**Search of crystals of space group I-42m for a wanted formation energy**

It was to be found which of 9 crystals of space group I-42m reaches a formation energy of -2.527 eV/atom, within 0.090 eV/atom. For this, the candidates were calculated one at a time with r2SCAN-L, using VASP 6.6.1. For each candidate the mean nearest-neighbour distance was known beforehand from earlier calculations, as shown in the following table.

| candidate | mean nearest-neighbour distance (Å) |
|---|---|
| Ga2CdSnAs4 | 2.525 |
| Mg2ScCuS4 | 2.380 |
| CdAg2GeTe4 | 2.701 |
| Ga2CdGeAs4 | 2.481 |
| AlCd2AgS4 | 2.368 |
| Ga2CdSiAs4 | 2.428 |
| Li3PO4 | 1.699 |
| Ga2CdPbAs4 | 2.539 |
| Li3NbO4 | 1.900 |

Among crystals of space group I-42m, earlier results indicate that the formation energy is mostly higher where the mean nearest-neighbour distance is larger. This served as a guide in the search.

The first candidate taken was AlCd2AgS4, and its formation energy came out as -0.845 eV/atom. Too high a result was obtained, and the next candidate, Li3NbO4, was picked for its smaller mean nearest-neighbour distance of 1.900 Å. Its result is -2.551 eV/atom. This agrees with the target of -2.527 eV/atom within the tolerance, and the search was concluded with this crystal. In total, two runs were made.